The share of Sn replaced by Si at which the lattice parameter c of Ge11Sn5 (Pm) attains 12.811 Å, to within 0.040 Å, is to be determined. For this purpose, calculations are carried out with LDA using CP2K. The settings open to calculation are restricted to 0, 40, 60, 80 and 100 %.

A value of 12.955 Å results from the first run, at 80 %. This value is too high. Since a single run does not show in which direction to proceed, a second run is made at 100 %. It gives 12.791 Å. This value lies within the tolerance of the target, so the search is concluded after two runs.